At which share of S replaced by Te does CdS (wurtzite) reach a mean nearest-neighbour distance of 2.81 Å, within 0.01 Å? This is answered with PET-OMAD-S calculations in UPET 0.3.1. Only the settings 0, 25, 50, 75 and 100 % are available for calculation.

Run 1 is at 75 % and gives 2.67 Å. The value lies too low. To find which way to go, the next run is at 50 %, and it gives 2.60 Å. The value moved further from the target. The next run is therefore at 100 %, on the other side. It yields 2.81 Å. The deviation from 2.81 Å is within the tolerance. In total, the search took three runs.